The goal is the biaxial strain in the (0001) plane at which ZnCdTe2 (P3m1) has a density of 5.657 g/cm³, to within 0.010 g/cm³. Runs use PET-OMat-S in UPET 0.3.1. Runs are restricted to -2.4, -1.6, -0.8 and 0 %, and no other settings can be requested.

We start at 0 % and obtain 5.466 g/cm³. The value so far is too low. Since stretching a crystal usually lowers its density, the next setting is -1.6 %, which gives 5.596 g/cm³. A straight line through the two latest runs hits the target near -2.35 %, so the next run is at -2.4 %. It gives 5.657 g/cm³. This is within the tolerance, so the search ends.

Below is the full list of runs described above, in chronological order.

| strain (%) | density (g/cm³) |
|---|---|
| 0 | 5.466 |
| -1.6 | 5.596 |
| -2.4 | 5.657 |